Our aim is to tune the pressure until the minimum direct gap of YGe2SbTe5 (P3m1) equals 0.436 eV within 0.010 eV, with every step computed using LDA in GPAW. The structures used here were not relaxed with the same method but had been relaxed beforehand with rev-vdW-DF2. Runs can be made at 0, 1, 2 and 4 GPa, but not at values in between or beyond these.

We begin at 0 GPa, where the calculation yields 0.549 eV.

With the first setting at the end of the range giving a value that is too high, there is only one direction left in which to look. The search therefore continues with 2 GPa, which yields 0.439 eV.

The result is close enough to the target value of 0.436 eV to fall within the tolerance, and the search is complete after two runs.